We search for the shear strain between [001] and [110] at which the minimum direct gap of KTaO3 (cubic perovskite) reaches 4.128 eV within 0.010 eV, computing each run with HSE06 in VASP. The structures come from a prior relaxation with r2SCAN. We restrict the calculations to the settings 0, +1.8, +3.6 and +5.4 %, since the setup admits no others.

At 0 %, the first calculation yields 4.163 eV. The first run uses the outermost setting and returns a value that is too high, so every remaining candidate lies on one side of it. The next run uses +3.6 % and gives 4.017 eV. We narrow the range between 0 % and +3.6 % with a run at +1.8 %. It yields 4.094 eV. The search ends without a match. Settings 0 % and +1.8 % sit next to each other and their results enclose 4.128 eV, yet both miss the tolerance. The nearer one is +1.8 % at 4.094 eV. Interpolating linearly between them gives roughly +0.9 %.